Among 10 crystals that contain aluminium, one is wanted with a formation energy of −3.1670 eV/atom, give or take 0.1000 eV/atom. The formation energy comes from SevenNet-l3i5 calculations in SevenNet, run for one candidate at a time.

Each candidate's mean atomic mass is already available, as listed here.

```
candidate    structure  mean atomic mass (u)
AlIn2As3         I-4m2                    80
Al2GaSb2As          Cm                    74
ScAl3O6             R3                    22
AlBiO3            R-3c                    57
AlGaIn4As5P         Cm                    80
Lu3AlO6            R-3                    65
Sr2TaAlO6       P4/mmm                    48
Al3CoCu           P3m1                    41
Al2In4As3N3       P3m1                    65
TaAlWMo          F-43m                   122
```

As a guide, earlier results show that crystals that contain aluminium with a higher mean atomic mass mostly have a higher formation energy. Starting with Al2In4As3N3, the calculation gives −0.0190 eV/atom. Too high. Moving to a lower mean atomic mass, the next choice is ScAl3O6 (22 u), which yields −3.0997 eV/atom. This crystal is within the tolerance, and the search is complete.